To find the share of C replaced by S at which the lattice parameter c of TiTaC2 (R-3m) comes to 16.3348 Å (within 0.0600 Å), I ran PBEsol calculations in VASP 6.6.1. Keep in mind that calculations could only be done for 0, 7.14, 12.5 and 25 %.

At 0 %, the first calculation comes out at 15.1197 Å. With the first run at the end of the range already too low, the search could only move one way. Running 7.14 % gave 15.2860 Å. Continuing in the same direction to 12.5 % gives 15.4043 Å. That moved the right way but not far enough, so the next run is at 25 %, further on. It gives 16.3648 Å. With that, the target is met within tolerance and no further runs are needed.